Question: at which biaxial strain in the (001) plane does GeSe (rock salt) reach a volume per atom of 22.054 Å³, to within 0.090 Å³? The answer comes from PBEsol calculations run in Quantum ESPRESSO. We only have calculations at -1.5, 0, +1.5 and +3 %, so those are the settings to choose from.

A first calculation at -1.5 % comes out at 20.844 Å³. The value so far is too low. Since stretching a crystal usually gives it more volume, the next setting to try is +1.5 %, which gives 22.090 Å³. This lands within the tolerance around the target of 22.054 Å³, so no further runs are needed. For exactly 22.054 Å³, interpolation between the runs suggests about +1.41 %.